Suppose we need the ionisation energy of SnO (single layer) to be 5.75 eV, within 0.01 eV. Calculations with LDA in CP2K 2026.2 tell us which biaxial strain in its plane achieves this. Calculations are available only at the following settings: 0, +1, +2 and +4 %.

The search opens with a run at 0 %, which gives 5.77 eV. Starting at the limit of the range, the first run gave too high a value. The remaining settings all lie on one side of it. Of these, +1 % comes next. Its run gives 5.71 eV. No available setting reaches the target of 5.75 eV within the tolerance. The neighbouring settings 0 % and +1 % give results on either side of the target, but both fall outside it. The closest is 0 %, with 5.77 eV. A straight line between the two results would reach the target at about +0.3 %.